Which of the crystals that contain tin has the wanted effective hole mass

The question was which of these 11 crystals that contain tin has an effective hole mass of 1.055 mₑ, give or take 0.040 mₑ. I ran the candidates one by one with LDA in GPAW. The structures were relaxed first, with rev-vdW-DF2. These calculations used them as they were.

From earlier calculations, the candidates have the following minimum direct gaps.

| candidate | minimum direct gap (eV) |
|---|---|
| Sn3Se5S (P3m1) | 0.7 |
| Ge3SnSe2S2 (Pm) | 0.9 |
| ZnSnSe2 (R3m) | 0.8 |
| PtSn3Se8 (C2/m) | 0.7 |
| GeSnBi4Te8 (C2/m) | 0.4 |
| GeSnF4 (P4/nmm) | 2.7 |
| GeSnO2 (P4mm) | 1.9 |
| Sn2SbS2I3 (Cmc2_1) | 0.5 |
| GeSnO2 (Aem2) | 2.1 |
| SnI2 (Pnma) | 1.8 |
| Sn4Te2SeS (Pm) | 0.6 |

Earlier results for crystals that contain tin show that those with a larger minimum direct gap mostly have a larger effective hole mass. I used that to pick the next candidate.

First up was PtSn3Se8. The result was 0.282 mₑ.

Too low. Next was GeSnO2 (P4mm), with a larger minimum direct gap of 1.9 eV. The result was 1.070 mₑ.

That matches 1.055 mₑ within the tolerance. This is the one. It took two runs.